## Matching a required effective hole mass within crystals of four elements

The question is which of 10 crystals of four elements has an effective hole mass of 0.60 mₑ, within 0.04 mₑ. I calculate the effective hole mass with r2SCAN in the unnamed plane-wave code, one candidate at a time. The table below lists the band gap of each candidate from earlier calculations.

```
candidate             band gap (eV)
Cd3Cu2Sn3O8 (C2)              0.606
Si3Ge2SnN8 (Pm)               3.033
Y2Sc5GaN8 (P4/mmm)            0.565
AlAgHg2Te4 (I-42m)            0.508
Al2GaBN4 (Pm)                 3.887
Ac4Br3ClO4 (I4mm)             4.787
BaCa3Sb2O (I4mm)              1.131
Lu2Si3N4O3 (P-42_1m)          3.106
AlIn3Sb3As (R3m)              0.390
ScVPb2O6 (Amm2)               2.316
```

I picked the candidate using earlier results for crystals of four elements, where the effective hole mass is mostly larger when the band gap is larger.

1. The first calculation, for AlIn3Sb3As, gives an effective hole mass of 0.31 mₑ.
2. Below the target, so next comes BaCa3Sb2O, whose band gap is larger at 1.131 eV. It gives 0.28 mₑ.
3. With BaCa3Sb2O the result moved away from the target. So band gap alone does not settle it, and I continue. Since the result is below the target, I picked a crystal with a larger band gap: ScVPb2O6, at 2.316 eV. It gives 0.59 mₑ.

That settles it: ScVPb2O6 gives 0.59 mₑ, which meets the target. Total: three runs.